Finding the right effective hole mass among crystals of three elements

Which of these 14 crystals of three elements has an effective hole mass of 0.48 mₑ, give or take 0.10 mₑ? We work through them one by one with r2SCAN runs in VASP 6.6.1. Each candidate's band gap is known from previous calculations and listed below.

```
candidate         band gap (eV)
VGaO4 (Cmcm)               3.50
YAl5N6 (P2/m)              2.39
Zn4Te3Se (P-43m)           1.57
Mg2CdN2 (P-3m1)            0.91
Al3P2N (P3m1)              0.59
Zn4HgTe5 (R3m)             0.86
In4TeS3 (P2_1)             1.49
BaSrO4 (P4/mmm)            3.07
AlInO3 (R-3c)              2.77
Hf3TiSe8 (P1)              0.63
Nb2Pb4O9 (P-3m1)           2.70
Zn8Te7Se (Pmm2)            1.53
Ga7As6P (R3m)              1.07
Zn4Te3Se (I-42m)           1.70
```

Earlier work on crystals of three elements suggests a rule of thumb: where the band gap is larger, the effective hole mass is mostly larger too. We follow it here.

The first run is In4TeS3, giving 0.70 mₑ. The last result is above the target, so the search moves to a smaller band gap. Mg2CdN2, with 0.91 eV, gives 1.31 mₑ. The result for Mg2CdN2 goes against the guide, so there is more at play than band gap. We keep going. Since the value exceeds the target, the next candidate is Al3P2N, whose band gap is smaller at 0.59 eV. Its result is 0.40 mₑ. This one fits 0.48 mₑ within the tolerance, so the search ends here after three runs.